Here is the search for a band gap of 6.6 eV, within 0.2 eV, among 13 crystals that contain nitrogen. The band gap was calculated for one candidate at a time, with HSE06+D3(BJ) in VASP. For the geometries, I used structures that had been relaxed with PBE beforehand. The mean atomic mass of every candidate is already known and is listed below.

| candidate | mean atomic mass (u) |
|---|---|
| GaN (rock salt) | 41.9 |
| ZnSiN2 (Pna2_1) | 30.4 |
| MgGeN2 (P-6m2) | 31.2 |
| MgZn2Si3N6 (P31m) | 26.9 |
| Ge3N4 (P6_3/m) | 39.1 |
| Al2Ga2P3N (C2) | 37.5 |
| Zn2PbN2 (P-3m1) | 73.2 |
| Cu3Ag3N2 (P-4m2) | 67.8 |
| BeSiN2 (Pna2_1) | 16.3 |
| Al6As3P2N (P31m) | 38.6 |
| Al2InN3 (Cmc2_1) | 35.1 |
| ZnIn4SiN6 (Cm) | 53.1 |
| SiGeSN2 (Cm) | 32.2 |

For crystals that contain nitrogen, previous results suggest that where the mean atomic mass is higher, the band gap is mostly smaller. I let that guide the search.

1. The search began with Zn2PbN2, giving 0.2 eV.
2. With the result too low, I turned to BeSiN2, which has a lower mean atomic mass (16.3 u), and obtained 6.5 eV.

So this is the crystal in question, and the search ended after two runs.